For ZnSiAs2 (I-42d), the aim is a volume per atom of 20.67 Å³, within 0.03 Å³, by adjusting the biaxial strain in the (100) plane. Each run is calculated with PBEsol+U in VASP 6.6.1. Calculations are available only at -3, -2, -1 and 0 %.

Starting at −3 %, the result is 20.44 Å³.

The value so far is too low. Since stretching a crystal usually gives it more volume, the next setting is −1 %, which gives 20.91 Å³.

A linear estimate from the last two runs puts the target near −2.0 %. The closest setting available is −2 %, which gives 20.68 Å³.

The result meets the target of 20.67 Å³ within the tolerance, so the search stops here.